Among 11 crystals that contain arsenic, one is sought whose estimated Vickers hardness equals 3.3 GPa to within 0.1 GPa. Candidates are calculated one by one with GFN1-xTB in tblite 0.8.0. Earlier calculations give the bulk modulus for every candidate. The values are as follows.

| candidate | structure | bulk modulus (GPa) |
|---|---|---|
| Al2Ga5SbAs6 | R3m | 59.0 |
| Ga4SbAsP2 | Amm2 | 62.5 |
| Al4As3P | Pmm2 | 68.7 |
| Ga5InAs6 | R3 | 58.6 |
| AlGaAsP | I2_12_12_1 | 65.5 |
| In4AsP3 | Cm | 63.6 |
| Ga3InAs2P2 | Pm | 66.3 |
| In3AsP2 | P6_3mc | 62.6 |
| Al5GaAs3P3 | P3m1 | 67.4 |
| Al3Ga3As5P | Cm | 63.0 |
| Ga5SbAs3P | R3m | 58.5 |

Earlier results for crystals that contain arsenic show that those with a higher bulk modulus mostly have a higher estimated Vickers hardness. This guides the choice. The first candidate is Al4As3P. Its estimated Vickers hardness comes out as 4.6 GPa. The value lies above the target. Next comes In3AsP2, which has a lower bulk modulus, namely 62.6 GPa, and gives 3.2 GPa. This crystal fulfils the condition. The search ends after two runs.